Given 9 crystals of three elements, we look for one whose maximum zone-centre phonon frequency without LO shift equals 493 cm⁻¹ within 10 cm⁻¹, calculating candidates one by one with MACE-MPA-0 in MACE.

From earlier calculations, the candidates have the following bulk modulus:

```
candidate,structure,bulk modulus (GPa)
Sc6VTe2,P-62m,61
MoSi3C4,P3m1,187
YIn2N3,P-3m1,149
TiAlNi2,Heusler,156
Ta3SnSe6,P6_3/mcm,58
Na7InO4,Cmmm,38
NbVN,P3m1,234
NiPtSi,Pm,184
SnPTe3,P2_1/c,20
```

The choice is guided by a trend seen in earlier results for crystals of three elements: a higher bulk modulus mostly comes with a higher maximum zone-centre phonon frequency without LO shift.

The first candidate is TiAlNi2. Its maximum zone-centre phonon frequency without LO shift comes out as 289 cm⁻¹. This is too low, so a crystal with a higher bulk modulus is tried next: NbVN, whose bulk modulus is 234 GPa. It gives 494 cm⁻¹. The condition is satisfied, and the search is complete after two runs.